# Share of Au replaced by Ni as a control on the density of states near the Fermi level of AuSn (NiAs type)

The task was to find the share of Au replaced by Ni that brought the density of states near the Fermi level of AuSn (NiAs type) to 0.46 states/eV per atom, within 0.01 states/eV per atom. Calculations were done with r2SCAN in the unnamed code. The search was limited to the settings for which runs were possible, namely 0, 16.7, 50, 83.3 and 100 %.

Starting at 16.7 %, we obtained 0.36 states/eV per atom. The value was below the target, and the direction was not yet known, so we tried 0 % next. This gave 0.32 states/eV per atom. A straight line through the last two runs reached the target at about 58 %. The nearest available setting was 50 %, which gave 0.43 states/eV per atom. The direction was right but the step too small, so we tried 83.3 %. This gave 0.45 states/eV per atom. The value was within the tolerance, which ended the search.